Finding the biaxial strain in the (001) plane that gives TiNb3O8 (C2/m) the wanted density

To find the biaxial strain in the (001) plane that brings the density of TiNb3O8 (C2/m) to 5.48 g/cm³, within a tolerance of 0.02 g/cm³, a sequence of MACE-MPA-0 calculations was run with MACE. Because runs can be performed only at -4.5, -3, -1.5 and 0 %, the discussion that follows is confined to these settings.

The first run, at −1.5 %, gives 5.35 g/cm³. The result so far was too low, and since stretching a crystal usually lowers its density, the next run used −3 %, which gave 5.42 g/cm³. Drawing a straight line through the last two points suggests roughly −4.3 %, so the run is made at the nearest setting, −4.5 %, which yields 5.51 g/cm³. The search ended without a suitable setting. The target of 5.48 g/cm³ lies between the results for −4.5 % and −3 %, which are neighbours among the available settings, but neither falls within the tolerance. The closer of the two is −4.5 %, with 5.51 g/cm³, and a straight line between the two results reaches the target at about −4.0 %.